Searching crystals that contain potassium for a wanted bulk modulus

This search covers 11 crystals that contain potassium. The target is a bulk modulus of 72.72 GPa, within 4.00 GPa. We run SevenNet-l3i5 in SevenNet for one candidate at a time. Earlier calculations provide one more number per candidate, the mean nearest-neighbour distance. See the table.

| candidate | structure | mean nearest-neighbour distance (Å) |
|---|---|---|
| K2NbSbO6 | Amm2 | 2.1472 |
| KNa2AsO4 | I-42m | 2.0161 |
| Rb3KNiHgO4 | Amm2 | 2.2537 |
| K3TlCl4 | Pm-3m | 3.2210 |
| KCuF2 | P4/mmm | 2.5048 |
| KSn2BiO6 | Amm2 | 2.1548 |
| K4IrRuO6 | C2 | 2.2340 |
| K2MgZnF6 | Fm-3m | 2.2007 |
| K2TaNbS6 | P4/mmm | 2.6323 |
| CsRb3K2Br6 | Cmmm | 3.5558 |
| K4ZrHfF12 | C2 | 2.2372 |

We use a trend from earlier results. In crystals that contain potassium, a larger mean nearest-neighbour distance usually comes with a lower bulk modulus.

The first candidate is KCuF2. The calculation gives 42.97 GPa.

The result is too low. Next comes a crystal with a smaller mean nearest-neighbour distance. We take K2NbSbO6 (2.1472 Å) and get 131.13 GPa.

The linear estimate for the mean nearest-neighbour distance is about 2.3841 Å. No crystal left matches it exactly. Rb3KNiHgO4 comes closest with 2.2537 Å and gives 25.88 GPa.

A straight line through the last two results puts the target at a mean nearest-neighbour distance of about 2.2063 Å. Of the crystals left, K2MgZnF6 comes nearest, with 2.2007 Å. It gives 69.88 GPa.

This value is close enough to 72.72 GPa. We have found our crystal.